Among 10 crystals of space group R3m, a crystal with a band gap of 0.539 eV, to within 0.050 eV, was sought. Candidates were calculated one after another with PBE+rVV10L, using VASP. These calculations were performed on structures relaxed in advance with PBE. Values of the mean atomic mass, already known for every candidate, are given in the table below.

```
candidate	mean atomic mass (u)
AlBSbAs	58.6
TiAlWC	67.7
SnPb4Te2Se3	144.0
TiVWC	73.7
ZnSiSbAs	72.5
Si3GeC4	25.6
Si3SnC4	31.4
ScAlGa2N4	33.4
YScGa2N4	41.2
AlInBiSb	118.1
```

The choice of candidates was guided by earlier results for crystals of space group R3m, in which the band gap was mostly smaller where the mean atomic mass was higher.

For ZnSiSbAs, the first candidate, the calculated band gap was 0.000 eV. The value lay below the target, so the search moved to a lower mean atomic mass. For Si3SnC4, with 31.4 u, the calculation gave 0.530 eV. The value agreed with the target of 0.539 eV, so this crystal was taken as the one sought.